# The maximum zone-centre phonon frequency without LO shift of crystals of space group Amm2 and the selection of a candidate

This section seeks, among 9 crystals of space group Amm2, one whose maximum zone-centre phonon frequency without LO shift is 878 cm⁻¹ within 6 cm⁻¹. Each candidate is calculated in turn with MACE-MPA-0+D3(BJ) in MACE. The table below lists the bulk modulus of each candidate, taken from earlier calculations.

<table>
<tr><th>candidate</th><th>bulk modulus (GPa)</th></tr>
<tr><td>MgZn2CdO4</td><td>101.82</td></tr>
<tr><td>HfTiPb2O6</td><td>126.59</td></tr>
<tr><td>Sr2ZrSnO6</td><td>143.20</td></tr>
<tr><td>CsScHf2O6</td><td>135.69</td></tr>
<tr><td>TaSbO5</td><td>188.68</td></tr>
<tr><td>KScHf2O6</td><td>140.53</td></tr>
<tr><td>RbScHf2O6</td><td>138.22</td></tr>
<tr><td>Ba3HfTi2O9</td><td>130.39</td></tr>
<tr><td>HfTiAl4O10</td><td>181.05</td></tr>
</table>

Among crystals of space group Amm2, a higher bulk modulus has mostly gone with a higher maximum zone-centre phonon frequency without LO shift in earlier results, and the choice of candidates follows this.

Starting with Sr2ZrSnO6, the calculation gives 762 cm⁻¹. Since the value is too low, a crystal with a higher bulk modulus is chosen next. This is HfTiAl4O10, with 181.05 GPa, and it gives 859 cm⁻¹. From a straight line through the last two points, a bulk modulus of about 188.46 GPa should meet the target. The nearest candidate left is TaSbO5, at 188.68 GPa, giving 874 cm⁻¹. The tolerance is satisfied, which identifies this crystal as the one the search was looking for.